This section finds the pressure at which Te (P3_121) has a density of 7.475 g/cm³, within 0.040 g/cm³. The runs use PBE+D3(BJ) in Quantum ESPRESSO. Runs are available only at 0, 1.5, 3, 4.5 and 6 GPa.

A first run is made at 0 GPa. The result is 6.632 g/cm³.

So far the value is too low. It is known that pressure raises the density. The search therefore moves to 1.5 GPa, which gives 6.888 g/cm³.

A straight line through the last two runs reaches the target at about 4.9 GPa. The nearest setting available is 4.5 GPa. It gives 7.294 g/cm³.

A linear estimate from the last two runs puts the target near 5.8 GPa. The closest available setting is 6 GPa, which gives 7.469 g/cm³.

That is within the tolerance, so no further run is needed.